We look for the biaxial strain in the (001) plane at which Ba2ScNbO6 (P4/mmm) has a mean nearest-neighbour distance of 2.192 Å. A deviation of up to 0.001 Å is accepted. The calculations use PET-OMat-S in UPET. We can run calculations at the following settings only: -3, -2, -1 and 0 %.

The first run is at 0 %. It gives 2.201 Å. At this point the value is too high. The relevant fact is that stretching a crystal usually moves its atoms apart. This points to -2 % as the next setting. The run gives 2.183 Å.

Drawing a straight line through the last two results gives about -1.0 % for the target. The nearest setting available is -1 %. It yields 2.192 Å. The result lies within the tolerance. The search took three runs in total.